This search seeks the pressure at which the lattice parameter b of YScSb4 (Amm2) equals 4.332 Å within 0.002 Å, computed with PBE in CP2K 2026.2. Calculations are available only at 0, 0.5, 1 and 1.5 GPa.

Starting at 0.5 GPa gives 4.319 Å. The result so far is too low. Given that pressure usually shortens the lattice parameters, 0 GPa is run next and yields 4.332 Å. This satisfies the tolerance, and the search is complete after two runs.